Here it is shown how the biaxial strain in the (010) plane can be found at which the density of Ta3Mn3Sb2 (Pmm2) equals 11.28 g/cm³ to within 0.04 g/cm³. Each run is a calculation with PET-OMat-S in UPET 0.3.1. Calculations can be run only at the following settings: -2.4, -1.2, 0, +1.2 and +2.4 %.

A value of 11.72 g/cm³ is found in the first run, which is made at 0 %. The result obtained so far is too high. This can be corrected by using the fact that stretching a crystal usually lowers its density. On that basis +1.2 % is chosen, giving 11.49 g/cm³.

A straight line through the last two runs reaches the target at about +2.3 %. The nearest setting available is +2.4 %, where 11.29 g/cm³ is obtained. The target is therefore met within the tolerance, and the search ends here after three runs.